Strain along [1-100] under uniaxial stress required for a target band gap in ScInN2 (R-3m)

The task is to find the strain along [1-100] under uniaxial stress at which the band gap of ScInN2 (R-3m) reaches 1.838 eV, within 0.007 eV. This is determined by calculations with PBE in VASP 6.6.1. Only the settings 0, +1.5, +3 and +4.5 % can be run.

At 0 %, the calculated value is 1.854 eV. Run 1 was made at an extreme setting. Its result exceeds the target, which leaves the settings on one side as the only candidates. +3 % follows and yields 1.762 eV. Since the results at 0 % and +3 % bracket the target, +1.5 % is tried next and yields 1.836 eV. The deviation from the target is within the tolerance, which ends the search.